This section follows a search among 9 films that contain gallium for an ionisation energy of 5.11 eV, within 0.06 eV, in which the candidates are calculated one at a time with LDA in VASP 6.6.1. The geometries on which these values rest were obtained earlier by relaxation with PBE.

For each of the candidates, the band gap has been determined in previous calculations. The values are as follows.

```
candidate           crystal structure                    film  band gap (eV)
Al3Ga2SbAs4(11-20)                R3m                   8.3 Å           0.92
LiGaSe2(11-20)                    R3m                   4.1 Å           2.45
Ga2AsN(11-20)                     R3m                   7.3 Å           0.44
GaSb(110)                 zinc blende                   8.8 Å           0.44
GaIn2SbAs2(11-20)                P3m1                   6.6 Å           0.34
Ga2Ag2TeS3(110)                     –  8 Å, Te at the surface           1.56
Ga2O3(001)                       C2/m                  11.4 Å           0.91
LiGaAsI(11-20)                    R3m                  12.4 Å           0.99
GaAs(110)                 zinc blende                  16.3 Å           0.55
```

In earlier results for films that contain gallium, the band gap and the ionisation energy have mostly risen together, so that a larger band gap points to a higher ionisation energy. This serves as a guide for the search. The search starts with GaSb(110), and the result is 4.75 eV. The value is below the target, and the next candidate is therefore Ga2O3(001), whose band gap of 0.91 eV is larger. Its result is 7.14 eV. Taking the last two results as lying on a straight line, one expects the target near a band gap of 0.51 eV. We therefore calculate GaAs(110), whose band gap of 0.55 eV is the closest left, and obtain 5.09 eV. That agrees with 5.11 eV within the tolerance, so this crystal is the one we were looking for.